Here we search 12 crystals of the WC type for a volume per atom of 27.65 Å³ within 0.40 Å³. We run CHGNet 0.3.0 calculations in the chgnet package, one candidate after the other. The mean atomic mass of all candidates is known beforehand and is given in the table.

| candidate | mean atomic mass (u) |
|---|---|
| WC | 97.9 |
| MoC | 54.0 |
| NiPd | 82.6 |
| LiPt | 101.0 |
| LiPd | 56.7 |
| CdPd | 109.4 |
| InHg | 157.7 |
| MoP | 63.5 |
| CrN | 33.0 |
| CdAg | 110.1 |
| WP | 107.4 |
| NbC | 52.5 |

Among crystals of the WC type, a higher mean atomic mass has mostly gone with a larger volume per atom in earlier results. This tells us where to look first. We start with MoP. Its volume per atom is 14.59 Å³. That is too low, so we turn to a crystal with a higher mean atomic mass: InHg, with 157.7 u. It gives 27.39 Å³. That is within the tolerance, so this crystal is the one we wanted.